We look for a crystal with a minimum direct gap of 1.00 eV, within 0.10 eV, among 9 crystals of space group C2/m, calculating one candidate after another with LDA in GPAW 26.7.0. The structures used here come from an earlier relaxation with PBE+D3(BJ), a different method from the one used for the values. Each candidate comes with a known mean atomic mass, listed here:

```
candidate  mean atomic mass (u)
Li2P3                        21
AgPH2O2                      29
Ga3SeS2                      59
CaMgH4O4                     13
MgCdH4O4                     20
HfSeS                        97
In2SeS                       85
CuSbCl4                      55
ZnCd2Cl6                     56
```

Previous results for crystals of space group C2/m suggest a useful rule: where the mean atomic mass is higher, the minimum direct gap is mostly smaller. The search makes use of this. For CaMgH4O4, the first crystal calculated, the minimum direct gap is 3.87 eV. To bring the value down, the next choice has a higher mean atomic mass: In2SeS, at 85 u, giving 0.66 eV. The result falls short, pointing to a crystal with a lower mean atomic mass. We take Ga3SeS2, at 59 u, and obtain 0.99 eV. That settles it: this is the crystal that meets the target of 1.00 eV.